Biaxial strain in the (001) plane needed for a chosen minimum direct gap in Cd2As3I (C2/c)

The question is which biaxial strain in the (001) plane gives Cd2As3I (C2/c) a minimum direct gap of 1.118 eV, within 0.020 eV. It was answered by calculations with r2SCAN+D3(BJ)-ATM in the unnamed plane-wave code. Structures were relaxed with PBEsol first, and the properties were then calculated on those fixed structures with a different method. Calculations are available only at the following settings: 0, +1.5, +3 and +4.5 %.

The first run, at 0 %, gives 1.526 eV. The first run sat at one end of the available settings and its value came out too high. That leaves only the settings on one side, so the next run uses +1.5 %, which gives 1.448 eV. The last step went the right way but not far enough, so the next run is at +4.5 %, further on. It gives 1.120 eV. That is close enough to the target of 1.118 eV, and the search ends.